### Finding the share of Sb replaced by Bi that gives Li3Sb (Fm-3m) a target mean nearest-neighbour distance

We determine the share of Sb replaced by Bi at which Li3Sb (Fm-3m) has a mean nearest-neighbour distance of 2.8153 Å. The tolerance is 0.0040 Å. Calculations use PET-OMAD-S as implemented in UPET. Calculations are available only at 0, 33.3, 66.7 and 100 %.

The first run, at 100 %, gives 2.8795 Å. A value that is too high results from the first, extreme setting. Only the settings on one side stay in play. 66.7 % follows and gives 2.8337 Å. We are moving in the right direction. The step was too small, so we try 0 %. The result is 2.8077 Å. We draw a straight line through the last two results. It reaches the target at about 19 %. At 33.3 %, the nearest option, we obtain 2.8166 Å. The search is complete after four runs, as this result lies within the tolerance.